Search among films that contain tellurium for a crystal with a set band gap

Among 12 films that contain tellurium, a crystal with a band gap of 2.029 eV, within 0.090 eV, is sought. Candidates are calculated one after the other with r2SCAN in VASP.

For each candidate, the mean nearest-neighbour distance has been determined in earlier calculations. These values are collected in the table below.

```json
[
  {"candidate": "LaTe(110)", "crystal structure": "rock salt", "film": "9.0 Å", "mean nearest-neighbour distance (Å)": 3.175},
  {"candidate": "Mg3ZnCd2Te6(010)", "crystal structure": "Cm", "film": "20.4 Å", "mean nearest-neighbour distance (Å)": 2.729},
  {"candidate": "CdPbTeS(11-20)", "crystal structure": "R3m", "film": "4.2 Å", "mean nearest-neighbour distance (Å)": 2.627},
  {"candidate": "LaAsTe(010)", "crystal structure": "Pnma", "film": "8.3 Å", "mean nearest-neighbour distance (Å)": 2.799},
  {"candidate": "Pb3TeSe2(001)", "crystal structure": "Immm", "film": "13.2 Å", "mean nearest-neighbour distance (Å)": 2.941},
  {"candidate": "Cd4TeSeS2(010)", "crystal structure": "Cm", "film": "6.4 Å", "mean nearest-neighbour distance (Å)": 2.556},
  {"candidate": "SrCaTe2(001)", "crystal structure": "–", "film": "13 Å, Ca at the surface", "mean nearest-neighbour distance (Å)": 3.222},
  {"candidate": "HgCdTe2(11-20)", "crystal structure": "P3m1", "film": "4.6 Å", "mean nearest-neighbour distance (Å)": 2.753},
  {"candidate": "Cd4Te2SeS(11-20)", "crystal structure": "R3m", "film": "4.4 Å", "mean nearest-neighbour distance (Å)": 2.613},
  {"candidate": "MgZnTe2(11-20)", "crystal structure": "P3m1", "film": "4.4 Å", "mean nearest-neighbour distance (Å)": 2.615},
  {"candidate": "GaSnTe2(110)", "crystal structure": "P4/mmm", "film": "9.1 Å", "mean nearest-neighbour distance (Å)": 2.990},
  {"candidate": "Ga2Te5(100)", "crystal structure": "I4/m", "film": "11.8 Å", "mean nearest-neighbour distance (Å)": 2.668}
]
```

Earlier results for films that contain tellurium show that those with a larger mean nearest-neighbour distance mostly have a smaller band gap. This trend is used to guide the choice of candidates. A first calculation was made for GaSnTe2(110), giving 0.000 eV. The value is too low. The search moves to a smaller mean nearest-neighbour distance. For Cd4TeSeS2(010), with 2.556 Å, the result is 2.140 eV. A linear estimate from the last two results places the target near a mean nearest-neighbour distance of 2.579 Å. The closest remaining candidate is Cd4Te2SeS(11-20), at 2.613 Å, for which 2.367 eV was obtained. With Cd4Te2SeS(11-20), the result moved in the wrong direction, contrary to the rule of thumb. The mean nearest-neighbour distance alone is evidently not decisive, and the search was carried on. Since the result was too high, Ga2Te5(100) was chosen next for its larger mean nearest-neighbour distance of 2.668 Å. A value of 1.192 eV was obtained. According to a straight line through the last two results, a mean nearest-neighbour distance of about 2.629 Å is needed. The nearest remaining candidate, CdPbTeS(11-20) (2.627 Å), gave 2.044 eV. With this result, the crystal sought is identified, and the search is stopped.